Among 10 sodium-doped crystals, which one reaches a substitution energy of 3.64 eV within 0.20 eV? MACE-MPA-0 calculations in MACE test one candidate at a time. Earlier calculations give the distance to the site's neighbours of each candidate:

| candidate | crystal structure | defect | mean distance to neighbours (Å) |
|---|---|---|---|
| HfTi2C3 | P-3m1 | Na-doped, cell of 24 atoms | 2.37 |
| CaMgC2N4 | C2/m | Na-doped, cell of 32 atoms | 2.52 |
| Sr2TiNbO6 | I4/m | Na-doped, cell of 30 atoms | 2.85 |
| EuB6 | Pm-3m | Na-doped, cell of 28 atoms | 3.05 |
| CaMgF4 | P4/mmm | Na-doped, cell of 24 atoms | 2.41 |
| K2MgZnF6 | Fm-3m | Na-doped, cell of 30 atoms | 2.86 |
| CaLa2S4 | I-42d | Na-doped, cell of 28 atoms | 3.08 |
| KAuC2N2 | R-3 | Na-doped, cell of 36 atoms | 2.62 |
| HfMoC2 | P-3m1 | Na-doped, cell of 36 atoms | 2.48 |
| Ca2Si | Pnma | Na-doped, cell of 24 atoms | 3.05 |

Earlier results for sodium-doped crystals show that those with a larger distance to the site's neighbours mostly have a lower substitution energy. This guides the choice among the candidates.

Starting with Na-doped HfTi2C3, the result is 6.35 eV. Too high, so the search moves to a larger distance to the site's neighbours. The choice is Na-doped Sr2TiNbO6, with 2.85 Å, which gives 1.58 eV. By a linear estimate, the target lies at a distance to the site's neighbours of about 2.64 Å. The next candidate is Na-doped KAuC2N2, nearest at 2.62 Å, with a result of 0.37 eV. This goes against the rule of thumb: the value for Na-doped KAuC2N2 lies further from the target. Other factors besides the distance to the site's neighbours play a part. Since the value lies below the target, Na-doped CaMgF4 is chosen next for its smaller distance to the site's neighbours of 2.41 Å. It yields 5.42 eV. A straight line through the last two results puts the target at a distance to the site's neighbours of about 2.48 Å. Of the crystals left, Na-doped HfMoC2 comes nearest (2.48 Å) and gives 3.62 eV. This is the crystal that was looked for, and the search stops here.